## Matching a wanted maximum zone-centre phonon frequency without LO shift within a set of crystals that contain mercury

The question is which of 12 crystals that contain mercury has a maximum zone-centre phonon frequency without LO shift of 160 cm⁻¹, within 9 cm⁻¹. We calculate the maximum zone-centre phonon frequency without LO shift one candidate at a time, with PBE in GPAW 26.7.0.

From earlier calculations we already know the mean nearest-neighbour distance of every candidate. They are collected here.

\begin{tabular}{lr}
\hline
candidate & mean nearest-neighbour distance (Å) \\
\hline
Zn3HgSeS3 (P3m1) & 2.41 \\
Zn2HgSe2S (I-4m2) & 2.48 \\
CuHg (CsCl type) & 2.80 \\
HgZnTe2 (P3m1) & 2.75 \\
LiMgHg (half-Heusler) & 2.78 \\
HgPbTeSe (Pmm2) & 2.84 \\
HgS (wurtzite) & 2.60 \\
HgTe (P3\_221) & 2.75 \\
MnHgS2 (P3m1) & 2.49 \\
HgSe2 (Pa-3) & 2.56 \\
KCuHgI4 (P222) & 2.80 \\
ZnBeHgTe3 (P3m1) & 2.60 \\
\hline
\end{tabular}

Among crystals that contain mercury, a larger mean nearest-neighbour distance has mostly gone with a lower maximum zone-centre phonon frequency without LO shift in earlier results. We use this to decide which candidate to try.

For HgS, the first candidate, the maximum zone-centre phonon frequency without LO shift is 266 cm⁻¹. The result exceeds the target. Next comes HgZnTe2, with a larger mean nearest-neighbour distance of 2.75 Å, and it gives 160 cm⁻¹. This crystal satisfies the requirement, and we can stop after two runs.